## Candidates for a target maximum zone-centre phonon frequency without LO shift among crystals that contain mercury

Which of 10 crystals that contain mercury has a maximum zone-centre phonon frequency without LO shift of 325.71 cm⁻¹ within 7.00 cm⁻¹? Candidates are calculated one at a time with PBE+D4 in CP2K. Each candidate's mean atomic mass is available in advance, as listed:

```
candidate          mean atomic mass (u)
Hg2PBr (R3m)                        128
HgAs2O6 (P-31m)                      50
HgZnTe2 (R3m)                       130
BaHg (CsCl type)                    169
Zn3HgSe2S2 (P3m1)                    77
Hg2PCl (P3m1)                       117
CuHgBr2 (P-4m2)                     106
ZnHgS2 (P-4m2)                       83
CdHgTeS (Pmm2)                      118
HgZnTe2 (P-4m2)                     130
```

For crystals that contain mercury, earlier results show that those with a higher mean atomic mass mostly have a lower maximum zone-centre phonon frequency without LO shift. The next candidate is chosen on this basis. The search starts with CdHgTeS, which gives 242.94 cm⁻¹. To raise the value, a crystal with a lower mean atomic mass is taken: CuHgBr2, at 106 u. Its result is 154.24 cm⁻¹. The value for CuHgBr2 is further from the target than before, which the rule of thumb does not predict. Other factors besides the mean atomic mass apply, and the search proceeds. Since the value falls short of the target, Zn3HgSe2S2 is chosen next for its lower mean atomic mass of 77 u. Result: 325.03 cm⁻¹. This is the crystal sought, and the search ends.